The task is to find, among 10 crystals of two elements, a crystal with a density of 5.290 g/cm³, within 0.200 g/cm³. Each candidate is calculated in turn with SevenNet-0+D3(BJ) in SevenNet. We already have the mean atomic mass for all candidates, as listed below.

| candidate | structure | mean atomic mass (u) |
|---|---|---|
| HgI | I4/mmm | 163.75 |
| InSe | P6_3/mmc | 96.90 |
| BaO2 | Pnma | 56.44 |
| Bi2Se3 | R3m | 130.97 |
| SiO2 | P1 | 20.03 |
| SnO2 | R32 | 50.24 |
| GaP | wurtzite | 50.35 |
| NaCl | rock salt | 29.22 |
| IrBr3 | C2/m | 107.98 |
| GaS | R-3m | 50.89 |

Earlier results for crystals of two elements show that those with a higher mean atomic mass mostly have a higher density. We use this to guide the choice. For SnO2, the first candidate, we obtain 3.187 g/cm³. Too low. We move to InSe, whose mean atomic mass is higher at 96.90 u, and get 5.396 g/cm³. This crystal is the one we were looking for, and the search stops here.